### Screening crystals of space group Cm for a target bulk modulus

The aim is to find, among 9 crystals of space group Cm, a crystal whose bulk modulus is 50.1 GPa, to within 2.0 GPa. Candidates are calculated one after the other using SevenNet-l3i5 in SevenNet 0.13.0.

Here are the candidates together with their mean nearest-neighbour distance, as found in earlier calculations.

| candidate | mean nearest-neighbour distance (Å) |
|---|---|
| Zn4TeSeS2 | 2.428 |
| AlGaIn2S5O | 2.296 |
| MgZnSi2O6 | 1.775 |
| AlGa2As2P | 2.411 |
| Si3GeC2 | 1.979 |
| In5As4P | 2.643 |
| CuAgGeS3 | 2.303 |
| Al3Ga3AsP5 | 2.383 |
| Al2Ga2InSbAs4 | 2.529 |

As a guide, earlier results show that crystals of space group Cm with a larger mean nearest-neighbour distance mostly have a lower bulk modulus. The first crystal calculated is Al2Ga2InSbAs4. Its bulk modulus is 56.0 GPa. To bring the value down, a crystal with a larger mean nearest-neighbour distance is needed. In5As4P, with a mean nearest-neighbour distance of 2.643 Å, gives 49.8 GPa. This is the crystal that was being looked for, so the search ends here.